This entry records a search among 9 films with (001) faces that contain nitrogen for one with a density of states near the Fermi level of 0.31 states/eV per atom, within 0.01 states/eV per atom. Candidates are calculated one after another with PBE, using CP2K.

The mean nearest-neighbour distance of each candidate, known from earlier calculations, is listed below.

```
candidate      crystal structure    film  mean nearest-neighbour distance (Å)
HfTi2N3(001)                Immm   9.2 Å                               2.1007
Zr2HfCN2(001)               Immm   9.8 Å                               2.2258
HfN(001)               rock salt  11.3 Å                               2.2189
Ti2NbCN2(001)               Immm  18.3 Å                               2.1211
TiN(001)               rock salt   8.4 Å                               2.0523
ScN(001)               rock salt  13.4 Å                               2.2134
Ti2N(001)               I4_1/amd   4.4 Å                               2.0971
TaNb2CN2(001)               Immm  14.0 Å                               2.1536
Zr3CN2(001)               I4/mmm  20.8 Å                               2.2786
```

For films with (001) faces that contain nitrogen, previous results suggest that the density of states near the Fermi level is mostly lower when the mean nearest-neighbour distance is larger, and the candidates are chosen with this in mind. The search starts with HfTi2N3(001), which gives 0.36 states/eV per atom. Since this lies above the target, the next candidate is Ti2NbCN2(001), with a larger mean nearest-neighbour distance of 2.1211 Å. It gives 0.43 states/eV per atom. For Ti2NbCN2(001) the result moves away from the target, which shows that the mean nearest-neighbour distance does not decide everything. As the result is too high, the search moves to a larger mean nearest-neighbour distance, choosing TaNb2CN2(001) (2.1536 Å). This gives 0.48 states/eV per atom. Against expectation, the value for TaNb2CN2(001) is further from the target, so the mean nearest-neighbour distance is only part of the picture. As the result is too high, the search moves to a larger mean nearest-neighbour distance, choosing HfN(001) (2.2189 Å). This gives 0.31 states/eV per atom. The search is complete after four runs, as this is the crystal sought.